The biaxial strain in the (11-20) plane at which the mean nearest-neighbour distance of B2PN (P3m1) attains 1.7049 Å, within 0.0010 Å, was located by means of GFN1-xTB calculations in tblite. Runs are available at -1, 0, +1 and +2 % and at no other settings.

The first run was performed at −1 % and gave 1.6889 Å.

The next setting, 0 %, was selected on physical grounds: the value so far was too low, and stretching a crystal usually moves its atoms apart. This run gave 1.7042 Å. The result is within the tolerance, and no further runs were needed. In total the search took two runs.